**The band gap across crystals of space group I-4m2 and the crystal closest to a target**

Which of these 11 crystals of space group I-4m2 has a band gap of 0.51 eV, within 0.09 eV? We calculate the band gap one candidate at a time with mBJ in VASP 6.6.1. The crystal structures were relaxed beforehand with r2SCAN, a different method from the one used here.

For all candidates the mean atomic mass is known in advance:

| candidate | mean atomic mass (u) |
|---|---|
| In2AgAsTe2 | 111 |
| Si4SnC5 | 29 |
| Zn2CdSeS2 | 64 |
| GeBi2Te4 | 143 |
| NbAlO4 | 31 |
| Sc2H2C | 21 |
| In2CuAsTe2 | 104 |
| Y2H2C | 38 |
| La2H2C | 58 |
| HfSiGeSnO8 | 44 |
| Cd5TeSe4 | 101 |

The choice follows a trend seen for crystals of space group I-4m2. Earlier results show that a higher mean atomic mass mostly comes with a smaller band gap.

The first calculation, for Y2H2C, gives a band gap of 1.12 eV. That is too high, so the next pick has a higher mean atomic mass: Zn2CdSeS2, at 64 u. It gives 2.78 eV. Zn2CdSeS2 broke the pattern and moved away from the target. Mean atomic mass is only a guide, and we continue the search. Since that is too high, we choose GeBi2Te4, with a higher mean atomic mass of 143 u, and obtain 0.00 eV. Since that is too low, we choose In2AgAsTe2, with a lower mean atomic mass of 111 u, and obtain 0.48 eV. That matches the target 0.51 eV within the tolerance, so this is the crystal we wanted.